The study seeks the share of Tl replaced by In at which TlS (I4/mcm) has a volume per atom of 25.59 Å³, within 0.05 Å³. We run optB86b-vdW in VASP 6.6.1 to find it. Runs are available at 0, 25, 50, 75 and 100 % and at no other setting.

The search begins at 50 %, which gives 25.45 Å³. The value lies below the target. With only one run, the direction is unclear, so a second run at 100 % follows and gives 24.94 Å³. Drawing a straight line through the last two results places the target near 36 %. We take 25 %, the nearest setting we can use, and obtain 25.68 Å³. Settings 25 % and 50 % are neighbours, and their results enclose the target of 25.59 Å³. Neither result lies within the tolerance, so the search stops without a match. The nearest result belongs to 25 % (25.68 Å³), and a straight line between the two reaches 25.59 Å³ at roughly 35 %.